Which biaxial strain in the (001) plane gives Ga2In2Sb3P (Amm2) the wanted density

Finding the biaxial strain in the (001) plane at which the density of Ga2In2Sb3P (Amm2) is 5.105 g/cm³, within 0.006 g/cm³, took several PET-OMat-S calculations in UPET 0.3.1, which I describe below. I should add that I can only run the calculations at 0, +0.8, +1.6 and +2.4 % and at nothing in between.

To begin with I tried 0 %, which gave 5.178 g/cm³. Since the value was too high and stretching a crystal usually lowers its density, the sensible next step was +0.8 %. It gave 5.141 g/cm³. A straight line through the last two runs reaches the target at about +1.58 %, and the nearest setting available is +1.6 %, which gave 5.103 g/cm³. Since this lies within the tolerance, the search was complete after three runs.